**The volume per atom of Sc4AlN5 (Immm) as a function of biaxial strain in the (001) plane**

At which biaxial strain in the (001) plane does Sc4AlN5 (Immm) reach a volume per atom of 11.233 Å³, within 0.050 Å³? We answer this with r2SCAN calculations in the unnamed code. Only the settings 0, +1.5, +3 and +4.5 % are available for runs.

First, at 0 %: 10.810 Å³. The value so far is too low. Since stretching a crystal usually gives it more volume, the next run uses +3 %, which gives 11.338 Å³. Next comes +1.5 %, between 0 % and +3 %, where the target lies. It gives 11.069 Å³. Since 11.233 Å³ falls between the results for the neighbouring settings +1.5 % and +3 %, and neither is within the tolerance, the search stops here. The nearer result is that of +3 %, 11.338 Å³. A straight line between the two reaches the target at roughly +2.4 %.